Using PBEsol in VASP, the biaxial strain in the (0001) plane is varied until the density of Ti4AlN3 (P6_3/mmc) lies within 0.010 g/cm³ of 4.779 g/cm³. Runs are possible at -1.6, -0.8, 0, +0.8 and +1.6 % only, so the answer has to be one of these settings.

At 0 %, the first run yields 4.885 g/cm³.

So far the result is too high, and because stretching a crystal usually lowers its density, the search moves to +1.6 %. There the calculation gives 4.774 g/cm³.

That result lies close enough to 4.779 g/cm³, so no further run is needed.

For exactly 4.779 g/cm³, interpolation between the runs gives about +1.528 %.